Search among crystals of three elements for a crystal with the wanted Debye temperature

This search looks for a crystal with a Debye temperature of 364 K, within 20 K, among 11 crystals of three elements. Each candidate in turn gets a SevenNet-l3i5 calculation in SevenNet.

We already know the mean atomic mass of each candidate. The values follow.

```
candidate                  mean atomic mass (u)
ZrCrSb2 (P-3m1)                              97
Hf8AlGa3 (P422)                             139
TiCrN2 (P4/mmm)                              32
Pd4Si3Ge (Pm)                                73
BaRuO3 (cubic perovskite)                    57
Na3AsSe3 (R3c)                               54
K2WCl6 (Fm-3m)                               53
RuSi3O8 (Immm)                               26
Zr2N2O (I4/mmm)                              45
Ru3WO8 (Immm)                                51
Cu6SnSb (P4/mmm)                             78
```

Earlier results for crystals of three elements show that those with a higher mean atomic mass mostly have a lower Debye temperature. This guides the choice of the next candidate.

We start with Pd4Si3Ge, which gives 275 K. The result lies below the target. We move to a lower mean atomic mass and take Na3AsSe3 (54 u), which yields 151 K. The result for Na3AsSe3 increases the distance to the target, against expectation from its mean atomic mass. The search proceeds with other candidates. Since the value is too low, the next choice is RuSi3O8, with a lower mean atomic mass of 26 u. The calculation returns 872 K. From a straight line through the two latest points, the target lies at a mean atomic mass of about 46 u. Among the rest, Zr2N2O with 45 u is closest. It returns 356 K. With this result, the crystal matches the target, and the search finishes.